Tuning the band gap of HfS2 (CdI2 type) by biaxial strain in the (0001) plane

It is to be determined at which biaxial strain in the (0001) plane the band gap of HfS2 (CdI2 type) reaches 0.42 eV, within 0.01 eV. This is answered by calculations with LDA in ABINIT. The geometries are those obtained from an earlier relaxation with PBE+D3(BJ). Runs are restricted to the settings -3, -2, -1 and 0 %.

The first run is made at 0 % and gives 0.69 eV. With the first run made at a limit of the range and its value too high, settings on only one side are left for consideration. -2 % is selected next. The result is 0.57 eV. Since the last change brought the value closer but not yet to the target, a run at -3 %, beyond the previous setting, is carried out and yields 0.41 eV. The search therefore ends, the target of 0.42 eV having been reached within the tolerance after three runs. The setting at which exactly 0.42 eV would be reached is estimated at about -2.94 % by interpolating between the runs.